**Screening crystals of space group C2/m that contain sulfur for a chosen volume per atom**

Aim of this series: pick out, from 9 crystals of space group C2/m that contain sulfur, a crystal with a volume per atom of 25.73 Å³ within 0.50 Å³, calculating one candidate at a time with PBEsol in VASP 6.6.1.

The mean atomic mass of each candidate was already known:

| candidate | mean atomic mass (u) |
|---|---|
| Sn6Te3Se2S | 107.09 |
| Ge6Te3Se2S | 84.05 |
| Sc2S3 | 37.22 |
| V2SeS | 53.23 |
| Sb4Te3Se2S | 105.98 |
| Pb7Te2S5 | 133.28 |
| Pb6Te3Se2S | 151.33 |
| Cd6Te3Se2S | 103.94 |
| NbV3S8 | 41.85 |

Guide for the choice: in earlier results for crystals of space group C2/m that contain sulfur, those with a higher mean atomic mass mostly also had a larger volume per atom.

Started with Sb4Te3Se2S, which gave 28.31 Å³. Since the value was too high, the next candidate needed a lower mean atomic mass. Ge6Te3Se2S, at 84.05 u, was run and gave 23.10 Å³. Linear estimate from the last two results: target at a mean atomic mass of about 95.12 u. Closest remaining candidate was Cd6Te3Se2S (103.94 u). Result: 24.29 Å³. The search ended without a match. The results so far and the rule guiding the search indicated that the wanted crystal should have a mean atomic mass between 103.94 u and 105.98 u, but none of the untried candidates fell in that range. The closest result was that of Cd6Te3Se2S, at 24.29 Å³.